Which of these 12 crystals that contain lithium has a formation energy of −1.5418 eV/atom, within 0.0800 eV/atom? We find out by running PBE+D3 in GPAW 26.7.0 on one candidate at a time.

The table below collects the mean nearest-neighbour distance of each candidate, as earlier calculations give it.

```
candidate	structure	mean nearest-neighbour distance (Å)
Li3Al2GaO6	C2/m	1.884
Li2InPb	P4/mmm	2.972
LiPb	CsCl type	3.047
Li2GaPb	P4/mmm	2.888
LiHg	CsCl type	2.842
Li2H	CdI2 type	1.980
Li2AlPb	P4/mmm	2.876
Li2ZnSi2O6	P2	1.726
Li3AlGa2O6	C2/m	1.911
Li2ZnSiGeO6	P2	1.759
Li2ZnGe2O6	P2	1.819
LiHO	Cmcm	1.300
```

Among crystals that contain lithium, a larger mean nearest-neighbour distance mostly goes with a higher formation energy, judging by earlier results. That guides our choice here. We start with Li2H, and its formation energy comes out at −0.2683 eV/atom. The result is above the target, so we go for a smaller mean nearest-neighbour distance. With LiHO, at 1.300 Å, we get −1.5321 eV/atom. That matches what we want, so this crystal is our answer.